**Searching crystals that contain potassium for a target volume per atom**

The task is to find, among 10 crystals that contain potassium, a crystal with a volume per atom of 39.6 Å³, to within 0.8 Å³, calculating one candidate at a time with MACE-MPA-0 in MACE 0.3.16. Each candidate's mean atomic mass is already available, as listed here:

```
candidate            mean atomic mass (u)
K2Ca2SbAs (P4mm)                       59
KLaRu2S6 (P4/mmm)                      57
K4NaCl5 (R-3m)                         36
KAsF6 (R-3)                            29
K2AgI3 (P-3m1)                         94
K2CrTlF6 (Fm-3m)                       45
KMnCu3S4 (P-43m)                       46
KNaLa2Ti4O12 (Imm2)                    36
K3NbO8 (I-42m)                         28
K2TlRuF6 (Fm-3m)                       50
```

Earlier results for crystals that contain potassium show that a higher mean atomic mass mostly goes with a larger volume per atom, and we use that to pick the next candidate. First up is K2TlRuF6, which gives 19.5 Å³. We're below the target, so we pick K2AgI3, whose mean atomic mass of 94 u is higher. That gives 39.4 Å³. This is the one we wanted, and the search ends after two runs.